For SnPbTeSe (P4/mmm), a volume per atom of 29.73 Å³ is targeted, with a tolerance of 0.05 Å³. The strain along [110] under uniaxial stress is varied, and each setting is calculated with LDA in Quantum ESPRESSO 7.5. Runs could be carried out at -2, -1, 0, +1 and +2 % and at no other setting.

The first run, at 0 %, gives 29.21 Å³.

The value obtained so far was too low. It is known that stretching a crystal usually gives it more volume. The next run therefore used +1 %, on the side this points to. It gave 29.47 Å³.

A linear estimate from the last two results points to about +2.0 %. The run at +2 %, the closest available setting, gives 29.74 Å³.

This result lies within the tolerance, so the search ends here.